Of 8 crystals that contain lanthanum, one is sought whose maximum zone-centre phonon frequency without LO shift comes to 513.21 cm⁻¹, within 10.00 cm⁻¹. Each candidate is calculated in turn with r2SCAN+D3(BJ) in the unnamed code. The following table lists the volume per atom for every candidate, taken from earlier calculations.

```
candidate	structure	volume per atom (Å³)
La2O3	Ia-3	18.267
La2MgSiO6	R-3	10.937
La2MgTiO6	R-3	12.010
La2ReO5	P4/n	14.544
LaScO3	P-6m2	18.508
La2SeCl2F2	R-3m	22.594
LaGaO3	R-3c	11.681
Ba2LaTaO6	C2/m	16.049
```

Earlier results for crystals that contain lanthanum show that those with a larger volume per atom mostly have a lower maximum zone-centre phonon frequency without LO shift. This guides the choice among the candidates. The first candidate is La2MgTiO6, with a maximum zone-centre phonon frequency without LO shift of 740.15 cm⁻¹. Since the value lies above the target, La2O3 is chosen next for its larger volume per atom of 18.267 Å³. It yields 518.00 cm⁻¹. This is the crystal that was looked for, and the search stops here.